### Matching a required longitudinal speed of sound within crystals that contain nickel

We search 11 crystals that contain nickel for one with a longitudinal speed of sound of 4.27 km/s to within 0.09 km/s, computing each candidate in turn with MACE-MPA-0 in MACE.

Previous calculations provide the following values of mean nearest-neighbour distance for the candidates:

```
candidate	structure	mean nearest-neighbour distance (Å)
Ni7Si2Ge2	P3m1	2.336
NiSiN2	P3m1	1.785
Co2NiRh	Pmm2	2.517
In3CoNi2	Cmmm	2.634
InNi2Ag	P4/mmm	2.698
NiCu6	C2/m	2.538
La2Al4Ni3Ag3	Amm2	2.635
Ni3Cu4	I4/mmm	2.511
Al3NiIrRu	P4mm	2.549
NiSnBi2O6	R3	2.120
Al8CoNi3	C2/m	2.441
```

For crystals that contain nickel, a lower longitudinal speed of sound has mostly been found together with a larger mean nearest-neighbour distance, and the selection relies on this. We start with Co2NiRh, which gives 6.01 km/s. The value is too high. Next comes InNi2Ag, with a larger mean nearest-neighbour distance of 2.698 Å, giving 4.30 km/s. After two runs, InNi2Ag satisfies the target with a value of 4.30 km/s.